At what pressure does the lattice parameter a of NiCu3Ag2Sn2 (R3m) reach 4.4227 Å, within 0.0030 Å? Calculations with MACE-MPA-0 in MACE 0.3.16 answer this. Each run must use one of the listed settings. These are 0, 1.5, 3 and 4.5 GPa.

The search begins at 0 GPa, with a result of 4.4592 Å.
Here the result is too high. It is known that pressure usually shortens the lattice parameters. Following this, we try 3 GPa. It yields 4.4206 Å.
Close enough. The target of 4.4227 Å is reached, and the search ends after two runs.